The task is to find, among 16 crystals that contain boron, a crystal with a static permittivity of 5.4, within 0.3. The static permittivity is computed for one candidate after another, using PBE in the unnamed plane-wave code. We already know the band gap for every candidate from earlier calculations. They are collected in the following table.

| candidate | band gap (eV) |
|---|---|
| AlBP2 (Cm) | 1.23 |
| SrSnB2O6 (R-3) | 3.63 |
| Al2BN3 (P3m1) | 3.10 |
| MgSnB2O6 (R-3) | 3.61 |
| B6As (R-3m) | 2.65 |
| AlB5N6 (P31m) | 5.17 |
| Al2GaB3P6 (Cm) | 0.57 |
| Al2BN3 (Cmc2_1) | 4.67 |
| BP (zinc blende) | 1.25 |
| Al3BN4 (P-43m) | 3.37 |
| Al2Ga3BP6 (Cm) | 1.22 |
| Al2BN3 (Cm) | 4.31 |
| Al3BP4 (P-43m) | 1.04 |
| Al3BN4 (Cmc2_1) | 3.73 |
| RbBe2BO3F2 (R32) | 5.91 |
| CsBe2BO3F2 (R32) | 5.92 |

Earlier results for crystals that contain boron show a trend. Those with a larger band gap mostly have a lower static permittivity. We use this to guide the choice.

The search begins with MgSnB2O6, which gives 8.9. We are above the target. We therefore move to a larger band gap. The candidate RbBe2BO3F2 has 5.91 eV and gives 5.3. The tolerance is met. We have found the crystal after two runs.